The task was to find, by calculation with PBE+D3(BJ) in Quantum ESPRESSO 7.5, the biaxial strain in the (0001) plane at which SnS2 (CdI2 type) has an effective hole mass of 0.795 mₑ within 0.040 mₑ. Keep in mind that we can run it at -1, -0.5, 0 and +1 %, and at no other setting.

I started at -1 %, which gave 0.899 mₑ. The first run was at one end of the available settings, and its result came out too high. That leaves only the settings on one side, so the next run used -0.5 %, which gives 0.879 mₑ. A straight line through the last two runs reaches the target at about +1.60 %. The nearest setting available is +1 %, which gave 0.461 mₑ. Going by a straight line through the last two points, the target should be reached near -0.20 %. The nearest available setting, 0 %, gave 0.661 mₑ. The two neighbouring settings -0.5 % and 0 % give results on either side of 0.795 mₑ, and neither is within the tolerance. The better of them is -0.5 %, with 0.879 mₑ. A straight line between the two results meets the target at about -0.31 %, which falls between the available settings.